### Screening crystals of space group P2 by effective electron mass

Which of 9 crystals of space group P2 has an effective electron mass of 1.13 mₑ, within 0.07 mₑ? The effective electron mass is calculated with PBEsol in VASP, one candidate at a time.

Earlier calculations give the band gap of each candidate:

```
candidate,band gap (eV)
LuTa2InO8,3.54
ZrHfSiO6,4.72
ScNb2InO8,3.26
Lu2TaNbO8,3.53
MgZnMo2O8,2.37
HfGePbO6,2.08
LaScTaNbO8,3.53
SiGeSnSe6,0.32
SiGeSnS6,1.08
```

Earlier results for crystals of space group P2 show that those with a larger band gap mostly have a larger effective electron mass. This guides the choice of candidate.

Starting with SiGeSnSe6 gives 0.08 mₑ.

Since the value is too low, SiGeSnS6 is tried next for its larger band gap of 1.08 eV. It gives 0.22 mₑ.

The result falls short of the target, so a crystal with a larger band gap follows. HfGePbO6, with 2.08 eV, gives 1.30 mₑ.

The search stops here. Judging by the results and the rule that guided the search, a crystal with 1.13 mₑ should have a band gap from 1.08 eV to 2.08 eV. No candidate still untried has a band gap in that window. The closest was HfGePbO6, with 1.30 mₑ.